# Searching films with (100) faces for a target ionisation energy

The ionisation energy of 9 films with (100) faces is calculated one by one with LDA in GPAW until one comes within 0.10 eV of 5.34 eV. Structural relaxation had been done earlier, with PBE.

Values of the band gap for all candidates come from earlier calculations and are shown here.

| candidate | crystal structure | film | band gap (eV) |
|---|---|---|---|
| NbGaO4(100) | Cmmm | 13.1 Å | 1.10 |
| TiSnPb2O6(100) | I4/m | 11.4 Å | 1.94 |
| SiSn(100) | Pmma | 6.3 Å, H-capped | 1.26 |
| Pb5TeS4(100) | C2/m | 12.4 Å | 0.71 |
| BeO(100) | P4_2/mnm | 4.6 Å | 6.01 |
| TaIrSi2(100) | Pmn2_1 | 4.1 Å | 0.20 |
| Na2ZnSnSb2(100) | – | 9 Å, Sn at the surface | 0.19 |
| GaIn2AsP2(100) | Imm2 | 4.2 Å | 1.77 |
| CO2(100) | P4_12_12 | 4.1 Å | 4.65 |

Among films with (100) faces, a larger band gap has mostly gone with a higher ionisation energy in earlier results, and the search uses this as a guide.

The first result is that of NbGaO4(100): 7.64 eV. This is too high, so a crystal with a smaller band gap is next: Na2ZnSnSb2(100), whose band gap is 0.19 eV. It gives 3.91 eV. A straight line through the last two results puts the target at a band gap of about 0.54 eV. Of the candidates left, Pb5TeS4(100) comes nearest (0.71 eV), and it gives 4.85 eV. For reference, the band gap sought lies in the interval from 0.71 eV to 1.10 eV, as follows from the results so far and the rule used to choose candidates. The untried candidates all lie outside this interval. The search therefore closes without a match, and the closest computed value is 4.85 eV, for Pb5TeS4(100).